We want the biaxial strain in the (11-20) plane at which NaLiNb2O6 (R3) has a volume per atom of 12.077 Å³, give or take 0.030 Å³. To find it we run PBE calculations with Quantum ESPRESSO 7.5. Keep in mind, though, that runs are possible at -1.6, -0.8, 0, +0.8 and +1.6 % and nowhere in between.

First we try 0 %. That gives 11.805 Å³. The value so far is too low, and since stretching a crystal usually gives it more volume, the next setting to try is +0.8 %, which gives 11.936 Å³.

From the last two runs, a straight line suggests about +1.66 %. So +1.6 % is next, being the nearest we have, and it comes out at 12.082 Å³. That is close enough, and with three runs made the search is finished.